For BaSrHf2O6 (Imm2) we set out to find the pressure at which its density reaches 8.83 g/cm³, within 0.04 g/cm³, by calculation with vdW-DF-C09 in SIESTA. The set of settings we were able to run comprises 0, 5, 10 and 20 GPa and nothing else.

The search opened with a run at 0 GPa, which gave 8.03 g/cm³. The value obtained so far was too low, and since pressure raises the density, the search moved to 5 GPa, which gave 8.26 g/cm³.

Following a straight line through the previous two results, we expected to meet the target at about 17.4 GPa. The closest available setting, 20 GPa, gave 8.85 g/cm³. The result matches the target of 8.83 g/cm³ within the tolerance, and with three runs made the search was finished.